## Selecting from films that contain tellurium by ionisation energy

The task is to find, among 14 films that contain tellurium, one whose ionisation energy equals 4.898 eV within 0.040 eV. Calculations with PBE in Quantum ESPRESSO 7.5 are done one candidate at a time.

For each candidate, the band gap has already been calculated. We collect these values here.

| candidate | crystal structure | film | band gap (eV) |
|---|---|---|---|
| Pb2TeSe(11-20) | R-3m | 9.0 Å | 1.05 |
| AlCuTe2(11-20) | R-3m | 8.0 Å | 1.87 |
| Cd2HgTe2Se(100) | I-4m2 | 9.2 Å | 0.87 |
| KInTe2(101) | I4/mcm | 11.4 Å | 1.28 |
| In2TeS(100) | Pmn2_1 | 4.3 Å | 1.13 |
| Ge2Sb2Te5(010) | Cm | 12.2 Å | 0.51 |
| SrTe2(001) | Pa-3 | 11.9 Å | 1.45 |
| SnPb2TeS2(11-20) | P3m1 | 8.7 Å | 0.98 |
| Mg2TeS(010) | Cm | 10.8 Å | 2.29 |
| KScTeS(11-20) | R3m | 4.1 Å | 2.14 |
| Mg2CdHgTe4(010) | Cm | 4.7 Å | 2.06 |
| SnPbTeS(11-20) | R3m | 4.4 Å | 1.29 |
| Cd2TeSe(11-20) | P3m1 | 6.8 Å | 1.66 |
| MgZnTe2(110) | Pmc2_1 | 3.9 Å | 2.45 |

The choice is guided by a trend. For films that contain tellurium, those with a larger band gap mostly show a higher ionisation energy. The starting candidate is Ge2Sb2Te5(010). The value obtained is 4.574 eV. This is too low. The next candidate should have a larger band gap. We take SnPb2TeS2(11-20), with a band gap of 0.98 eV. It gives 4.420 eV. Contrary to the guide, SnPb2TeS2(11-20) took us further from the target. Evidently the band gap does not decide everything. We go on. Since the result is too low, the next candidate has a larger band gap. Cd2TeSe(11-20) (1.66 eV) gives 5.602 eV. Drawing a straight line through the last two points, we expect the target at a band gap of roughly 1.25 eV. We take KInTe2(101) (1.28 eV), the nearest remaining. The result is 4.794 eV. A linear estimate from the last two results points to a band gap near 1.33 eV. The closest candidate left is SnPbTeS(11-20), with 1.29 eV. Its value is 4.716 eV. The rule of thumb fails for SnPbTeS(11-20). Its result lies further from the target. So the band gap is only a partial guide, and the search continues. A larger band gap is needed, and SrTe2(001) (1.45 eV) is calculated next, returning 4.886 eV. The search is complete after six runs. This is the crystal sought.